Which of 11 crystals that contain caesium has a band gap of 9.69 eV, to within 0.30 eV? The band gap is calculated for one candidate after another with G0W0@PBE in VASP. These results rest on structures relaxed earlier with PBEsol.

Each candidate comes with a known mean atomic mass, listed here.

```
candidate  structure  mean atomic mass (u)
CsSbP2O8         P-3                    37
CsRbZrF6        P3m1                    47
CsHfTlF6        P3m1                    70
CsKCl2          R-3m                    61
Cs2SnPbI6     P4/mmm                   135
Cs2RbI3       I4/mmm                   122
CsNbF6           R-3                    42
CsLiS       P6_3/mmc                    57
CsSnI2Br      P4/mmm                   117
Cs2PtCl6       Fm-3m                    75
CsSbF6           R-3                    46
```

For crystals that contain caesium, earlier results indicate that band gap mostly falls where mean atomic mass is higher. The search uses this to pick candidates.

A first calculation on CsHfTlF6 yields 8.81 eV.

The value lies below the target. A candidate with a lower mean atomic mass is needed. CsKCl2, at 61 u, gives 7.67 eV.

The result for CsKCl2 moved away from the target, against the rule of thumb, so mean atomic mass is not all that counts. The search goes on. Since the result is too low, CsNbF6 is chosen next for its lower mean atomic mass of 42 u, and it gives 9.61 eV.

Being within the tolerance, this crystal concludes the search.